To find a crystal among 12 crystals of space group I-4m2 with a bulk modulus of 197.4 GPa, within 5.0 GPa, the candidates were calculated one by one with MACE-MPA-0+D3(BJ), using MACE 0.3.16.

Values of the volume per atom for all candidates came from earlier calculations and are shown below.

\begin{tabular}{lr}
\hline
candidate & volume per atom (Å³) \\
\hline
LaNbSi2O8 & 12.031 \\
ScTaO4 & 13.300 \\
LaTaSi2O8 & 11.906 \\
AlGa4As5 & 22.835 \\
Ge2CO2 & 12.444 \\
ScNbGe2O8 & 11.487 \\
LaTaGe2O8 & 12.791 \\
LaTaSiGeO8 & 12.328 \\
AlGa4Sb5 & 28.735 \\
AlGa4P5 & 20.221 \\
ZrGeO4 & 12.772 \\
In3AsP2 & 26.799 \\
\hline
\end{tabular}

Earlier results for crystals of space group I-4m2 showed that those with a larger volume per atom mostly had a lower bulk modulus, and this guided the choice of candidates.

The search began with LaNbSi2O8, which gave 175.3 GPa.

Since the result was too low, the next candidate was chosen with a smaller volume per atom. This was ScNbGe2O8 (11.487 Å³), which gave 200.9 GPa.

The search therefore ended with this crystal, which came within the tolerance of the target.